### The density of Hf2CoNi2Si4 (Imm2) as a function of pressure

The question here: at what pressure does the density of Hf2CoNi2Si4 (Imm2) reach 8.01 g/cm³, within 0.05 g/cm³? We answer it with r2SCAN calculations in VASP. Only the settings 0, 3, 6 and 12 GPa can actually be computed here.

Our first calculation is at 0 GPa, and it gives 7.81 g/cm³. So far the result is too low. We know that pressure raises the density. That points us to 3 GPa, and this run gives 7.98 g/cm³. This lands close enough to 8.01 g/cm³, and we stop.